The search covers 15 crystals of two elements, with the goal of a volume per atom of 10.68 Å³ within 0.60 Å³. One candidate at a time is calculated with r2SCAN+D4, run in VASP.

The mean atomic mass of each candidate is known beforehand and appears in the table below.

```
candidate	structure	mean atomic mass (u)
LiH	rock salt	4.0
InAs	zinc blende	94.9
CrN	WC type	33.0
LiW	Fd-3m	95.4
SiC	wurtzite	20.0
CoO	rock salt	37.5
ZnPt	P4/mmm	130.2
TiAl3	I4/mmm	32.2
PbS	CsCl type	119.6
ZnS	zinc blende	48.7
TaN	P-62m	97.5
Ti3In	Fm-3m	64.6
TiSe	zinc blende	63.4
TaN	P6/mmm	97.5
Be2C	antifluorite	10.0
```

Earlier results for crystals of two elements show that those with a higher mean atomic mass mostly have a larger volume per atom. This trend guides the choice of the next candidate.

1. The search starts with ZnS. Its calculated volume per atom is 19.35 Å³.
2. As the result exceeds the target, we turn to a crystal with a lower mean atomic mass, namely Be2C (10.0 u), which yields 6.70 Å³.
3. A straight line through the last two results puts the target at a mean atomic mass of about 22.2 u. Of the crystals left, SiC comes nearest (20.0 u), and it gives 10.26 Å³.

Its result matches the target of 10.68 Å³ within the tolerance, so the search stops after three runs with this crystal.